Which of 10 crystals of two elements reaches a band gap of 4.1 eV within 0.2 eV? I address this with RPBE+D4 calculations in the unnamed code, one candidate after another.

I use the known mean atomic mass of the candidates, given below, to guide the search.

```
candidate  structure  mean atomic mass (u)
SnTe       rock salt                 123.2
NaF        rock salt                  21.0
GaN         wurtzite                  41.9
GaN        rock salt                  41.9
BaS        rock salt                  84.7
NaH        rock salt                  12.0
ZnO         wurtzite                  40.7
SnSe       rock salt                  98.8
CdTe       rock salt                 120.0
VN         rock salt                  32.5
```

In earlier results for crystals of two elements, candidates with a higher mean atomic mass mostly showed a smaller band gap. I choose the next candidate accordingly.

1. BaS is calculated first and gives 2.4 eV.
2. With the result below the target, I move to GaN (wurtzite), whose mean atomic mass of 41.9 u is lower. The calculation gives 2.0 eV.
3. The value for GaN (wurtzite) runs against the expected trend, so I cannot rely on the mean atomic mass alone. Since the value is too low, the next candidate should have a lower mean atomic mass. I take NaH (12.0 u), which yields 4.2 eV.

This crystal is the one sought, as its value is close enough to 4.1 eV to meet the tolerance.